Finding the pressure that gives Ni3Cu3Sn2 (Pm) a chosen lattice parameter b

This part searches for a value of the pressure that brings the lattice parameter b of Ni3Cu3Sn2 (Pm) to 4.2749 Å. Results within 0.0040 Å count as a match. The method is PET-MAD-S 1.6, and the program is UPET 0.3.1. The calculations can only be done at 0, 3, 6 and 9 GPa.

The search begins at 6 GPa. Here the result is 4.2249 Å. So far the result is too low. Since pressure usually shortens the lattice parameters, the next setting should be 0 GPa. The run with 0 GPa gives 4.2759 Å. This value is close enough to 4.2749 Å. No further runs are needed.